## Choosing among point defects in crystals that contain selenium by their defect formation energies

Which of 11 point defects in crystals that contain selenium has a defect formation energy of 1.662 eV, within 0.100 eV? The defect formation energy is calculated with PBE+D3(BJ) in CP2K, one candidate at a time.

Earlier calculations give the outward shift of the neighbours of each candidate, as listed in the table below.

| candidate | crystal structure | defect | mean outward shift of neighbours (Å) |
|---|---|---|---|
| Na2Li2TeSe | R3m | Te vacancy, cell of 23 atoms | -0.093 |
| ZnCdSe2 | R3m | Cd-on-Zn antisite, +2% biaxial strain in the (0001) plane, cell of 28 atoms | 0.154 |
| Ge2Se3S | – | Se vacancy (site 1 of 3), sheet, cell of 35 atoms | 0.280 |
| InAgSe2 | P-4m2 | Ag-on-In antisite, cell of 32 atoms | -0.037 |
| As4Se3S3 | – | Se vacancy (site 3 of 3), sheet, cell of 29 atoms | -0.102 |
| Sb8Se5S7 | Pm | Se vacancy (site 3 of 5), cell of 39 atoms | -0.201 |
| SnSeS | Imma | Se-on-S antisite, cell of 24 atoms | 0.016 |
| Sn4Se3S5 | Cm | Se vacancy (site 2 of 2), cell of 23 atoms | 0.054 |
| Zn3Se2S | P6_3mc | Zn vacancy (next to 4 Se), cell of 35 atoms | -0.204 |
| Se | P3_121 | Se vacancy, cell of 26 atoms | -0.115 |
| Sn2Se3S | P3m1 | S vacancy, cell of 23 atoms | 0.049 |

Earlier results for point defects in crystals that contain selenium show that those with a larger outward shift of the neighbours mostly have a lower defect formation energy. This guides the choice.

For the first candidate, the Se vacancy in As4Se3S3, the calculation gives 1.288 eV. Too low. A smaller outward shift of the neighbours should help, so the next candidate is the Se vacancy in Se, with an outward shift of the neighbours of -0.115 Å. It gives 1.322 eV. To bring the value up, we pick a crystal whose outward shift of the neighbours is smaller: the Se vacancy in Sb8Se5S7, at -0.201 Å. The result is 1.619 eV. The search is therefore complete after three runs, and this crystal is the answer.